For Zr (hcp), the aim is a Fermi velocity of 3.40 ×10⁵ m/s, within 0.01 ×10⁵ m/s. The question is what pressure gets there, and PBEsol calculations in Quantum ESPRESSO answer it. The search is confined to 0, 1.5, 3 and 4.5 GPa, as these are the only settings at which runs can be made.

The search opens at 0 GPa, with a result of 3.34 ×10⁵ m/s.

A shortfall at the very edge of the range tells us where not to look. The search therefore continues on the one remaining side with 3 GPa, which returns 3.45 ×10⁵ m/s.

A straight line through the last two runs reaches the target at about 1.6 GPa. The nearest available setting is 1.5 GPa, which gives 3.39 ×10⁵ m/s.

With that, the target of 3.40 ×10⁵ m/s is met within the tolerance after three runs.

The table that follows gathers every run in this search, from first to last.

```
pressure (GPa)  mean Fermi velocity (×10⁵ m/s)
0                                         3.34
3                                         3.45
1.5                                       3.39
```